Which biaxial strain in the (111) plane gives BaS (rock salt) the wanted in-plane stress

At which biaxial strain in the (111) plane does the in-plane stress of BaS (rock salt) come to 0.48 GPa, within 0.10 GPa? This was answered with PBE calculations in CP2K 2026.2. Runs were possible only at -1.5, -0.75, +0.75 and +1.5 %.

The search started at +1.5 %, which gave 1.02 GPa. The value so far was too high. Since more stretching needs more tensile stress, the next run used +0.75 %, which gave 0.52 GPa. That met the target of 0.48 GPa within the tolerance, which closed the search.